### Locating the biaxial strain in the (001) plane at which CdTe (zinc blende) attains a given longitudinal speed of sound

At which biaxial strain in the (001) plane does the longitudinal speed of sound of CdTe (zinc blende) come to 3.16 km/s, within 0.01 km/s? This was determined from PBEsol calculations performed in Quantum ESPRESSO. Runs are available at -2.4, -1.2, 0, +1.2 and +2.4 % and at no other settings.

An initial calculation at 0 % returned 3.21 km/s. As this exceeds the target and the direction of change was not yet known, we performed a further calculation at -1.2 %, which yielded 3.24 km/s. A linear estimate based on the last two runs places the target near +2.0 %. We therefore calculated at +2.4 %, the closest available setting, and obtained 3.15 km/s. With this value inside the tolerance, the search was concluded.